## Looking for the pressure that gives TiAlBi2O6 (P4/mmm) the wanted lattice parameter a

At which pressure does the lattice parameter a of TiAlBi2O6 (P4/mmm) come to 3.8367 Å, give or take 0.0030 Å? We answer this with PBE runs in the unnamed code. The available settings are limited to 0, 3, 6 and 9 GPa, and the answer must be sought among these.

We started at 0 GPa and got 3.8939 Å. With the value too high and knowing that pressure usually shortens the lattice parameters, we step over to 3 GPa. That run gives 3.8739 Å.

From a straight line through the two latest results, the target should be near 8.6 GPa. At 9 GPa, the closest option, the result is 3.8375 Å. That is within the tolerance, so the search stops here after three runs.